Task for GaAlP2 (P3m1): tune the pressure until the lattice parameter c hits 6.213 Å, within 0.020 Å. All runs use MACE-MPA-0 in MACE 0.3.16. We can run the calculations only at 0, 5, 10 and 20 GPa.

At 0 GPa the calculation returns 6.363 Å. So far the value is too high, and pressure usually shortens the lattice parameters. This points to 5 GPa as the next setting. It gives 6.264 Å. The last step goes the right way but not far enough. We move on to 20 GPa and get 6.054 Å. From the last two runs a straight line gives roughly 8.6 GPa. We take 10 GPa as the nearest setting. Result: 6.182 Å. The available settings offer no match. 5 GPa and 10 GPa are neighbours whose results enclose 6.213 Å, and both miss it by more than the tolerance. The nearest is 10 GPa, which gives 6.182 Å, and a straight line between the results crosses the target near 8.1 GPa.